At which pressure does the lattice parameter c of TaRuPb2O6 (P4/mmm) come to 7.9067 Å, within 0.0100 Å? Calculations with SevenNet-0 in SevenNet 0.13.0 answer the question. The data set contains runs at 0, 5, 10 and 15 GPa only.

We start at 0 GPa and obtain 8.1531 Å. Because the value is too high and pressure usually shortens the lattice parameters, the search chooses 5 GPa next. That run returns 8.0533 Å.

A straight line through the last two runs reaches the target at about 12.3 GPa. The nearest available setting is 10 GPa, which gives 7.9743 Å. A straight line through the two latest runs hits the target at roughly 14.3 GPa. At 15 GPa, the nearest available setting, the result is 7.9062 Å. This value falls within the tolerance of the target, so the search ends here after four runs.